For Ga4SbAs2P (Cm), we look for the share of Ga replaced by Al that gives a band gap of 1.40 eV (within 0.01 eV). Calculations with HSEsol in the unnamed plane-wave code will tell us. The crystal structures were relaxed beforehand, with PBEsol. The answer must come from the settings we can actually run. Those are 25, 50, 75 and 100 %, and only those.

Run one, at 25 %, gives 1.14 eV. We started at the extreme setting. The value was too low. So we can only move in one direction, and 75 % comes next. It gives 1.40 eV. That does it. The setting 75 % gives 1.40 eV, which meets the target of 1.40 eV, after two runs.